This search concerns LaFeBi2O6 (R3) and its lattice parameter c. The target is 13.545 Å, with a tolerance of 0.090 Å. The setting to vary is the pressure, and the runs use PET-OMat-S in UPET. Runs can be carried out at 0, 5, 10, 15 and 20 GPa and at no other settings.

We begin with a run at 20 GPa. This gives 13.223 Å. The current value is too low. From physics, pressure usually shortens the lattice parameters. The search therefore moves to 10 GPa. This run gives 13.922 Å.

By a linear estimate, the target lies at about 15.4 GPa. We take the nearest available setting, 15 GPa. The result is 13.505 Å. The search is complete. At 15 GPa the result is 13.505 Å, close enough to 13.545 Å.